I used MACE-MPA-0 in MACE 0.3.16 to find which of 11 crystals that contain cadmium reaches a Debye temperature of 388.1 K. The tolerance was 9.0 K, and each run covered one candidate.

I looked up the volume per atom for each candidate in earlier calculations. The table below lists them.

```
candidate           volume per atom (Å³)
ZnCdO2 (P4/mmm)                   12.057
ZnCdSn2O6 (Cm)                    13.580
ZnCdSnO4 (Pmma)                   13.381
Ca8MgCdSe10 (P3m1)                31.383
MgZn3Cd2S6 (P31m)                 22.625
Mg2Zn3CdO6 (Pmmm)                 10.669
MnCdS2 (R-3m)                     19.413
MnCdTe2 (P-4m2)                   34.820
BeCdPb2As4 (I-42m)                26.830
Mg2CdHg3O6 (C2/m)                 15.023
Cd2MoSiO7 (Cm)                    14.383
```

Earlier results tell us something about crystals that contain cadmium. When the volume per atom is larger, the Debye temperature is mostly lower. I relied on that.

The first candidate is MnCdTe2. Its Debye temperature comes out as 163.2 K.

The result is below the target. I moved to a crystal with a smaller volume per atom, Mg2CdHg3O6 with 15.023 Å³. It comes out at 241.5 K.

That is too low. So the next candidate has a smaller volume per atom: Mg2Zn3CdO6, at 10.669 Å³. It gives 496.1 K.

The last two results, on a straight line, reach the target at a volume per atom near 12.516 Å³. Among the candidates left, ZnCdO2 is nearest with 12.057 Å³. It comes out at 393.3 K.

That matches the target of 388.1 K. The search ends with this crystal, after four runs.